Using CP2K 2026.2 with revPBE+D3(BJ), we calculate the ionisation energy of one candidate at a time until one of the 8 films that contain silicon comes within 0.10 eV of 3.45 eV. Before these calculations, the structures had been relaxed with PBEsol, which is not the method used for the values here.

The table below lists the band gap of each candidate, taken from earlier calculations.

| candidate | crystal structure | film | band gap (eV) |
|---|---|---|---|
| Si2GeC(100) | Pmn2_1 | 8.5 Å | 0.4 |
| MgSiO3(100) | C2/m | 20.7 Å | 3.2 |
| CaMgSi(010) | Pnma | 8.8 Å | 0.3 |
| SiO2(0001) | P3_221 | 9.1 Å | 3.8 |
| SiGeSn(010) | Cm | 6.2 Å, H-capped | 1.5 |
| SiSn(100) | Imm2 | 4.2 Å, H-capped | 1.9 |
| ZnSiN2(11-20) | P3m1 | 4.6 Å | 1.2 |
| SiGeO4(100) | Pmn2_1 | 5.6 Å | 2.8 |

For films that contain silicon, earlier results give a useful rule: the band gap and the ionisation energy mostly rise together, so a larger band gap points to a higher ionisation energy. We let this guide the search. We begin with SiGeO4(100), which gives 8.07 eV. That is too high, so we turn to a crystal with a smaller band gap: Si2GeC(100), with 0.4 eV. It gives 4.68 eV. To bring the result down, we pick a crystal with a smaller band gap, namely CaMgSi(010) at 0.3 eV. The calculation gives 3.43 eV. That is within the tolerance, so this crystal is the one we wanted.